Finding the right pressure for a chosen volume per atom in C11F7 (C2/m)

The question here is which pressure brings the volume per atom of C11F7 (C2/m) to 10.8 Å³, within 0.1 Å³. We answer it with r2SCAN+D3(BJ) calculations in the unnamed plane-wave code. Results can be obtained for 0, 2, 4 and 8 GPa and nothing in between.

A first calculation at 0 GPa yields 12.1 Å³. Physics gives a clear hint here, since pressure lowers the volume per atom. As the value so far is too high, the next step is 2 GPa, which yields 11.0 Å³.

The value is heading toward the target but falls short, so we push on to 4 GPa, which gives 10.4 Å³. Neither 2 GPa nor 4 GPa works. These neighbouring settings give results on either side of the target of 10.8 Å³, but both fall outside the tolerance. The best we can do is 2 GPa, which gives 11.0 Å³, while a straight line between the two results crosses the target at about 2.7 GPa.